**The minimum direct gap of Ga3AsP2 (P3m1) as a function of pressure**

The task is to find the pressure at which Ga3AsP2 (P3m1) has a minimum direct gap of 2.14 eV, to within 0.02 eV. Calculations with G0W0@PBE, run in ABINIT 10.8.3, are used for this. Structural relaxation preceded the calculations and was done with PBEsol. Calculations are available only at the following settings: 0, 2, 4, 6 and 8 GPa.

Starting at 0 GPa, the calculation gives 1.80 eV. Since the first run sat at the end of the available range and fell short of the target, the remaining candidates all lie on one side. 4 GPa is taken next and yields 2.07 eV. The direction was right, but the value is still short of the target. A run further along, at 6 GPa, gives 2.15 eV. This meets the target: at 6 GPa, the value is 2.15 eV. The search took three runs.

All runs described above are collected in the following table in the order of execution.

```
pressure (GPa),minimum direct gap (eV)
0,1.80
4,2.07
6,2.15
```